Using SevenNet with SevenNet-0, we calculate the transverse speed of sound of 12 crystals of space group C2/m one at a time, until one reaches 2.984 km/s within 0.100 km/s. Known values of the volume per atom, taken from earlier calculations, are given for all candidates in the table.

```
candidate    volume per atom (Å³)
YScSi2O7                     12.6
Ca2ZrRuO6                    12.7
HfGeO4                       13.1
YSc6InN8                     12.1
ZrHfN2                       12.0
Fe3CoNi2                     11.3
Cs2Ni2PdSe4                  28.5
Li3AlGa2S6                   16.6
Fe2Sb2O7                     14.6
Zr2Hf3N5                     11.9
CdPb5Se6                     29.0
YSc2AlInN5                   11.9
```

The choice is guided by earlier results for crystals of space group C2/m: where the volume per atom is larger, the transverse speed of sound is mostly lower.

1. We start with YSc6InN8, which gives 4.483 km/s.
2. The value lies above the target. Next is Li3AlGa2S6, whose volume per atom of 16.6 Å³ is larger, and it gives 3.032 km/s.

This crystal is the one sought, so the search ends after two runs.